A crystal with the wanted ionisation energy, picked from films that contain silicon

Goal: find which of 9 films that contain silicon has an ionisation energy of 4.796 eV, within 0.100 eV. We calculate the ionisation energy one candidate at a time with LDA in VASP 6.6.1. Before these calculations, all structures had been relaxed with PBEsol. Earlier calculations give the band gap for all candidates, collected in this table.

| candidate | crystal structure | film | band gap (eV) |
|---|---|---|---|
| ZnSiCS(11-20) | R3m | 9.9 Å | 1.0 |
| ZrSiO4(001) | I4_1/a | 10.5 Å | 4.1 |
| SiO2(110) | C222_1 | 4.4 Å | 5.4 |
| SiGeO4(001) | P-42_1m | 11.2 Å | 0.9 |
| SiSnC2(11-20) | R3m | 6.6 Å | 0.4 |
| ThSiO4(110) | – | 13 Å, O at the surface | 4.2 |
| Y2Si2O7(110) | C2/m | 16.1 Å | 4.2 |
| SiGe(110) | zinc blende | 5.9 Å, H-capped | 1.4 |
| CsRbSiI5Br(010) | Imm2 | 15.9 Å | 0.2 |

The choice is guided by earlier results for films that contain silicon, where a larger band gap mostly came with a higher ionisation energy.

1. Starting with Y2Si2O7(110): 6.675 eV.
2. Too high, so we chose SiGe(110), with a smaller band gap of 1.4 eV. It gives 4.819 eV.

That settles it: this is the crystal we were looking for.